We searched for the pressure at which Nb5Si3 (P6_3/mcm) had a lattice parameter c of 5.250 Å, allowing a deviation of 0.004 Å. All runs used PBE in GPAW. We restricted ourselves to 0, 2, 4, 6 and 8 GPa, because no calculations could be carried out at any other setting.

We started at 0 GPa and got 5.270 Å. We were too high at this stage. Since pressure usually shortens the lattice parameters, we moved to 4 GPa, on the side that should correct this. That run gave 5.231 Å.

We drew a straight line through the last two results. It crossed the target at about 2.1 GPa, so we ran the nearest available setting, 2 GPa, and got 5.250 Å. Since this was close enough to the target of 5.250 Å, no further runs were needed.